Target for this search: a band gap of 1.8 eV, within 0.1 eV, among 12 crystals of space group Cm. The candidates are calculated one by one with PBEsol in SIESTA.

The following table gives the known mean atomic mass of each candidate.

\begin{tabular}{lr}
\hline
candidate & mean atomic mass (u) \\
\hline
Ge4PbTe3Se2 & 103.8 \\
Al3Ga3As2N4 & 41.3 \\
SnPb4TeS4 & 120.3 \\
Ga4InSb5 & 100.3 \\
In4SbAs3 & 100.7 \\
Y2SiGeO7 & 35.5 \\
ZrSnPb2S6 & 81.7 \\
GaIn5As5P & 87.5 \\
Na3TaNb2O9 & 38.6 \\
Ge4Se3S5 & 57.3 \\
Sc3InO6 & 34.6 \\
Ga3InN4 & 47.5 \\
\hline
\end{tabular}

Among crystals of space group Cm, a higher mean atomic mass has in earlier results mostly gone with a smaller band gap, and the selection is made accordingly. The first calculation, for Sc3InO6, yielded 3.4 eV. Too high. Following the rule of thumb, ZrSnPb2S6 was chosen next for its higher mean atomic mass of 81.7 u, and it gave 0.6 eV. A linear estimate from the last two results placed the target at a mean atomic mass of about 61.5 u. The nearest candidate left was Ge4Se3S5 (57.3 u), which gave 0.0 eV. For Ge4Se3S5, the result moved in the wrong direction. This shows that the mean atomic mass is not all that matters. The search continues with the remaining candidates. As the value is too low, the search moved to a lower mean atomic mass, choosing Na3TaNb2O9 (38.6 u). The calculation gave 1.9 eV. The result matches the target of 1.8 eV, so this is the crystal that was looked for. The search took four runs.